**Control of the minimum direct gap of Mg2ZnCdTe4 (Cm) by the biaxial strain in the (001) plane**

To find where the minimum direct gap of Mg2ZnCdTe4 (Cm) equals 1.22 eV within 0.01 eV, we vary the biaxial strain in the (001) plane and calculate each setting with WC in GPAW 26.7.0. A relaxation with r2SCAN provides the crystal structures used here. We compute this quantity only at -1.5, 0, +1.5 and +3 %.

We start at 0 % and obtain 1.31 eV. A second run at +1.5 % gives 1.22 eV. It is needed because the first value is too high and one run does not show which way to move. This result lies within the tolerance, and the search ends.